### Biaxial strain in the (001) plane as a handle on the mean nearest-neighbour distance of V3Fe3Co2 (P-4m2)

Which biaxial strain in the (001) plane gives V3Fe3Co2 (P-4m2) a mean nearest-neighbour distance of 2.4018 Å, within 0.0005 Å? Calculations with LDA in the unnamed code will tell us. Before guessing, remember that the setting can only be -0.5, 0, +0.5 and +1 %, because those are the runs we are able to do.

We start at +1 % and get 2.4051 Å. We are too high at this point. The physics helps here: stretching a crystal usually moves its atoms apart. So we move to 0 %, and that gives 2.3981 Å. Put a straight line through the last two results and it crosses the target around +0.53 %. The closest setting on offer is +0.5 %, which gives 2.4017 Å. Here the result is inside the tolerance, and the search is done after three runs.